# Finding the share of Br replaced by H that gives KBr (rock salt) a chosen Debye temperature

At which share of Br replaced by H does the Debye temperature of KBr (rock salt) reach 291 K, within 10 K? Calculations with PET-OMAD-S in UPET 0.3.1 answer this. Calculations are available only at the following settings: 0, 25, 75 and 100 %.

The search begins at 25 %, where the result is 195 K. This lies below the target. To learn which way the value moves, we add a run at 100 %, and it gives 313 K. If we draw a straight line through the last two results, it meets the target near 86 %. We run at 75 %, the closest setting available, and obtain 251 K. The target of 291 K lies between the results for 75 % and 100 %, which are neighbouring settings, but neither result is within the tolerance. The closer of the two is 100 %, at 313 K. A straight line between the two results reaches the target at about 91 %.

The table below lists all of these runs in the order in which they were made.

```
share replaced (%)	elastic Debye temperature (K)
25	195
100	313
75	251
```